# Finding the biaxial strain in the (100) plane that gives Al2SbAs (Cm) its target volume per atom

The question for Al2SbAs (Cm) is at which biaxial strain in the (100) plane its volume per atom reaches 26.0 Å³, within 0.1 Å³. We answer it with PBEsol calculations in VASP 6.6.1. The choice is restricted to the settings we can actually run, which are -1.6, -0.8, 0, +0.8 and +1.6 %.

The first run, at −0.8 %, gives 25.7 Å³. So far the result is too low. We know that stretching a crystal usually gives it more volume, so that points to 0 % as the next setting. It gives 26.0 Å³. Good enough: it is inside the tolerance band around 26.0 Å³, so no further runs are needed.